# Which biaxial strain in the (110) plane yields the wanted volume per atom for AlRu (CsCl type)

Task: find the biaxial strain in the (110) plane at which the volume per atom of AlRu (CsCl type) reaches 13.37 Å³, within 0.03 Å³. Calculations with HSE06 in the unnamed code answer this. At -1.5, -0.75, 0, +0.75 and +1.5 % a run is possible, and at no other setting.

Run one: 0 %, giving 13.12 Å³. So far the result is too low, and stretching a crystal usually gives it more volume. That points to +0.75 %, which gives 13.24 Å³. A straight line through the last two runs reaches the target near +1.56 %. The nearest available setting is +1.5 %, which gives 13.37 Å³. This lies within the tolerance. Done in three runs.